Search over pressure for NiRuSi4 (R-3m). Target volume per atom: 13.398 Å³ within 0.050 Å³. Each run is a PET-OMat-S calculation in UPET. The available settings are 0, 3, 6 and 12 GPa. No others can be run.

The search starts at 0 GPa, which gives 14.340 Å³.

The value so far is too high. It is known that pressure lowers the volume per atom. So the next setting is 3 GPa. It gives 14.062 Å³.

Drawing a straight line through the two latest runs points to about 10.2 GPa. So the next run is at 12 GPa, which gives 13.395 Å³.

The value is within the tolerance. The target was 13.398 Å³. Runs made: three runs.